To find the pressure at which AlBN2 (P3m1) has a lattice parameter c of 4.647 Å (within 0.003 Å), calculations were run with PBEsol using VASP 6.6.1. Calculations exist at 0, 4, 8 and 16 GPa. Settings in between were not run.

Starting at 0 GPa, the calculation gives 4.665 Å. We know that pressure usually shortens the lattice parameters. With the value so far too high, the next run is placed at 8 GPa. It gives 4.629 Å. A linear estimate from the last two runs gives about 4.0 GPa. The next run is therefore at 4 GPa, the nearest available setting, and the result is 4.647 Å. This is within the tolerance, and the search ends after three runs.